Screening crystals that contain oxygen for a chosen transverse speed of sound

Which of 13 crystals that contain oxygen has a transverse speed of sound of 1.7 km/s, within 0.1 km/s? To answer this, the transverse speed of sound was calculated one candidate at a time using r2SCAN+D3(BJ)-ATM in the unnamed code.

The mean atomic mass of every candidate is already known and is listed in the table below.

<table>
<tr><th>candidate</th><th>structure</th><th>mean atomic mass (u)</th></tr>
<tr><td>La2YAl3O9</td><td>P-3m1</td><td>39</td></tr>
<tr><td>Ba2NbAlO6</td><td>P4/mmm</td><td>49</td></tr>
<tr><td>SrCaHf2O6</td><td>Cmmm</td><td>58</td></tr>
<tr><td>Ba2TaAlO6</td><td>P4/mmm</td><td>58</td></tr>
<tr><td>SnSiO4</td><td>F-43m</td><td>35</td></tr>
<tr><td>ZrSi3O8</td><td>P2/m</td><td>25</td></tr>
<tr><td>LaTaSiGeO8</td><td>I-4m2</td><td>46</td></tr>
<tr><td>MgZnAl4O8</td><td>F-43m</td><td>23</td></tr>
<tr><td>LiAuO</td><td>I4/mmm</td><td>73</td></tr>
<tr><td>ZrHfO4</td><td>Pmmn</td><td>56</td></tr>
<tr><td>Al2O3</td><td>R-3c</td><td>20</td></tr>
<tr><td>LaTaSi2O8</td><td>I-4m2</td><td>42</td></tr>
<tr><td>TiSiO4</td><td>F-43m</td><td>23</td></tr>
</table>

Earlier results for crystals that contain oxygen show that those with a higher mean atomic mass mostly have a lower transverse speed of sound, and this trend was used to guide the choice of candidates. The first candidate is LaTaSiGeO8, whose transverse speed of sound comes out as 3.5 km/s. The result is too high, which points to a higher mean atomic mass. The next candidate is therefore LiAuO, with a mean atomic mass of 73 u, and it gives 1.7 km/s. This value is sufficiently close to the target, so this crystal is the one the search was aiming for.